# Selecting from crystals of space group P2_1 by density of states near the Fermi level

Among 8 crystals of space group P2_1, the aim is a density of states near the Fermi level of 0.48 states/eV per atom within 0.02 states/eV per atom. Candidates are calculated one after another with LDA in SIESTA 5.4.2. Before these calculations, all structures had been relaxed with PBE. Below, each candidate appears with its known mean atomic mass.

| candidate | mean atomic mass (u) |
|---|---|
| CoNiSiGe | 54.6 |
| Mn2AlAs | 52.9 |
| CoRuSi2 | 54.0 |
| Pd2SiGe | 78.4 |
| CoNiSi2 | 43.4 |
| Pt2SiGe | 122.7 |
| Ni2SiGe | 54.5 |
| Al2CoNi | 42.9 |

Since earlier results for crystals of space group P2_1 show a lower density of states near the Fermi level mostly where the mean atomic mass is higher, the candidates are chosen with this in mind. First comes Pd2SiGe, whose density of states near the Fermi level comes out as 0.30 states/eV per atom. Since the result is too low, the next candidate has a lower mean atomic mass. CoNiSiGe, with 54.6 u, gives 0.48 states/eV per atom. This is the crystal that was looked for, and the search ends here.